# GeC (P6_3mc): finding the biaxial strain in the (0001) plane that gives the wanted density

For GeC (P6_3mc), which biaxial strain in the (0001) plane gives a density of 6.152 g/cm³? A result within 0.020 g/cm³ counts. We find out with LDA in CP2K 2026.2. Pick from -2, -1, 0, +1 and +2 %. Those are the only settings we can run.

The first run, at -1 %, gives 6.261 g/cm³. The last value was too high. Since stretching a crystal usually lowers its density, the right move is toward 0 %. The result there is 6.149 g/cm³. The search ends here, after two runs, since this result meets the target within the tolerance. If we interpolate between the runs, the value hits exactly 6.152 g/cm³ at about -0.03 %.